The task is to determine the biaxial strain in the (001) plane that brings the volume per atom of ZrHfO4 (P-4m2) to 11.42 Å³, allowing a deviation of 0.03 Å³. Each run is a SevenNet-0+D3(BJ) calculation in SevenNet 0.13.0. Consider only -2, -1, 0, +1 and +2 %, since runs at any other setting are not possible here.

At 0 %, the calculation yields 11.23 Å³. With the value too low, the next setting is chosen on the side indicated by the fact that stretching a crystal usually gives it more volume. This is +2 %, and the result is 11.58 Å³. A linear estimate based on the last two runs gives about +1.1 %. At +1 %, the nearest available setting, the result is 11.40 Å³. The tolerance is satisfied, and the search is complete.